Finding a crystal with a chosen maximum zone-centre phonon frequency without LO shift among crystals that contain ruthenium

Which of 11 crystals that contain ruthenium has a maximum zone-centre phonon frequency without LO shift of 448 cm⁻¹, to within 10 cm⁻¹? We calculate the maximum zone-centre phonon frequency without LO shift for one candidate at a time, using PET-OMAD-S in UPET.

For each candidate, the mean nearest-neighbour distance has been calculated before, and we gather these values in the table below.

| candidate | structure | mean nearest-neighbour distance (Å) |
|---|---|---|
| Cu2AgRu | P3m1 | 2.5692 |
| NiRu | P4/mmm | 2.5636 |
| MgZrGaRu | F-43m | 2.7806 |
| HfTlIrRu | F-43m | 2.7925 |
| RuMoN2 | P6_3/mmc | 2.1292 |
| Hf2Ru5N7 | C2/m | 2.0907 |
| NiPt2Ru | P4/mmm | 2.6677 |
| Pt3Ru5 | Pmm2 | 2.6612 |
| TaV2RuCN3 | P3m1 | 2.0827 |
| LaRu2P2 | I4/mmm | 2.4953 |
| Ru4Si3C | R3 | 2.1849 |

Earlier results for crystals that contain ruthenium show that mean nearest-neighbour distance and maximum zone-centre phonon frequency without LO shift mostly move in opposite directions, so that a larger mean nearest-neighbour distance tends to go with a smaller value of maximum zone-centre phonon frequency without LO shift. We use this to guide the choice among the candidates. We start with NiRu, for which the calculation gives 251 cm⁻¹. The value lies below the target, so the next candidate should have a smaller mean nearest-neighbour distance. We take Ru4Si3C, with 2.1849 Å, and obtain 572 cm⁻¹. We are above the target and therefore move to a larger mean nearest-neighbour distance. For LaRu2P2, at 2.4953 Å, we find 378 cm⁻¹. We now check whether any candidate remains worth computing. The results collected so far, interpreted through the rule that guided the search, indicate that the wanted crystal has a mean nearest-neighbour distance between 2.1849 Å and 2.4953 Å. Among the untried candidates there is none with a mean nearest-neighbour distance in that range, so the search for 448 cm⁻¹ ends here after three runs. The closest value we reached was 378 cm⁻¹, belonging to LaRu2P2.